## Searching crystals that contain gadolinium for a chosen band gap

To find a band gap of 5.609 eV, within 0.200 eV, among 13 crystals that contain gadolinium, we evaluate the candidates one at a time with HSE06 in the unnamed plane-wave code. Before these calculations, the crystal structures had been relaxed with PBEsol.

Each candidate's mean atomic mass is known in advance, as the following table shows.

```
candidate      structure  mean atomic mass (u)
Gd2BiN            P4/nmm                 134.4
Gd2O3              P-3m1                  72.5
LiGdSe2             R-3m                  80.5
GdY3Sc4O12            Pm                  39.8
CeGdCuO4            Cmcm                  60.7
GdNiSb      half-Heusler                 112.6
Gd2SeO2            P-3m1                  85.1
GdNbO4            I4_1/a                  52.4
Gd2O3               R-3c                  72.5
Gd2I2NCl           P-4m2                 103.0
Gd4BiSbS4         P4/mmm                 108.8
GdGaO3              C2/m                  55.0
GdLu4Y3O12            Pm                  65.8
```

The search draws on a trend among crystals that contain gadolinium: in earlier results, those with a higher mean atomic mass mostly show a smaller band gap.

We begin with GdNiSb and obtain 0.344 eV. To raise the result, the next candidate is GdGaO3, whose mean atomic mass of 55.0 u is lower. It gives 4.286 eV. Since the value is too low, the search moves to GdY3Sc4O12, whose mean atomic mass is lower at 39.8 u. Its result is 6.315 eV. A straight line through the last two results puts the target at a mean atomic mass of about 45.1 u. Of the candidates left, GdNbO4 comes nearest with 52.4 u, and it gives 5.472 eV. The result for GdNbO4, 5.472 eV, meets the target, so the search stops after four runs.